Which of 11 crystals of space group I-42m has a formation energy of −3.228 eV/atom within 0.100 eV/atom? To answer this, the formation energy was calculated candidate by candidate using PBEsol in VASP. The table below lists the mean nearest-neighbour distance of each candidate as known from earlier calculations.

```json
[
  {"candidate": "SrCaTi2O6", "mean nearest-neighbour distance (Å)": 2.0592},
  {"candidate": "ZnBeSi2As4", "mean nearest-neighbour distance (Å)": 2.2893},
  {"candidate": "VAu3O4", "mean nearest-neighbour distance (Å)": 1.9484},
  {"candidate": "SrSc2ZrO6", "mean nearest-neighbour distance (Å)": 2.1287},
  {"candidate": "Cs6ZnFeCl10", "mean nearest-neighbour distance (Å)": 2.7842},
  {"candidate": "ZrZnCu2S4", "mean nearest-neighbour distance (Å)": 2.3045},
  {"candidate": "MnIn2PbTe4", "mean nearest-neighbour distance (Å)": 2.8673},
  {"candidate": "GaCd2AgS4", "mean nearest-neighbour distance (Å)": 2.3738},
  {"candidate": "Cu2HgSiS4", "mean nearest-neighbour distance (Å)": 2.2341},
  {"candidate": "CdCu2GeSe4", "mean nearest-neighbour distance (Å)": 2.4221},
  {"candidate": "NaHf2SbO6", "mean nearest-neighbour distance (Å)": 2.1427}
]
```

For crystals of space group I-42m, earlier results indicate that the formation energy tends to be higher when the mean nearest-neighbour distance is larger. This was used to select the next candidate.

The calculation for Cs6ZnFeCl10, taken first, yields −1.713 eV/atom.

The value lies above the target. CdCu2GeSe4, whose mean nearest-neighbour distance is smaller at 2.4221 Å, was calculated next and gives −0.317 eV/atom.

The result for CdCu2GeSe4 moved away from the target, contrary to the rule of thumb, so the mean nearest-neighbour distance alone does not determine the outcome. The search was continued. Since the value exceeds the target, SrCaTi2O6 was taken next because of its smaller mean nearest-neighbour distance of 2.0592 Å. The result is −3.269 eV/atom.

This crystal is the one sought, and the search ends after three runs.